### Finding the strain along [0001] under uniaxial stress at which ScInN2 (R-3m) reaches a target mean nearest-neighbour distance

I looked for the strain along [0001] under uniaxial stress that brings the mean nearest-neighbour distance of ScInN2 (R-3m) to 2.246 Å, within 0.001 Å, using PBEsol in the unnamed code and trying one setting after another. Runs are possible only at -4.5, -3, -1.5 and 0 %, so that is the set of settings to choose from.

The first setting was 0 %, with a result of 2.261 Å. Since the value was too high and stretching a crystal usually moves its atoms apart, the sensible next step was -3 %. It gave 2.250 Å.

From a linear estimate based on the last two runs, the target should lie near -4.1 %, so I went to the nearest available setting, -4.5 %, and got 2.246 Å. Since this lies within the tolerance, the search was complete after three runs.